We search 9 crystals of three elements for a minimum direct gap of 7.153 eV, within 0.200 eV, running HSE06 in VASP on a single candidate at each step. A relaxation with r2SCAN precedes these calculations and supplies the crystal structures. The following table gives the mean atomic mass of the candidates, known before the search.

```
candidate  structure  mean atomic mass (u)
MgAl2O4       spinel                 20.32
Hf4GeSn3       P-43m                142.84
In3AsP2        P-4m2                 80.22
HfSnO4          R-3m                 60.20
SrSnO3          Pnma                 50.87
Cu3AgCl4       P-43m                 55.04
SnSiO4        C222_1                 35.13
AlCuSe2          R3m                 62.12
SrCd2As2       P-3m1                 92.46
```

Among crystals of three elements, a higher mean atomic mass mostly goes with a smaller minimum direct gap, according to earlier results. The search uses this to choose among the candidates. First, we calculate SnSiO4 and obtain 4.929 eV. This is too low, so the next candidate has a lower mean atomic mass: MgAl2O4, at 20.32 u. It gives 7.197 eV. The search therefore ends with this crystal as the one sought.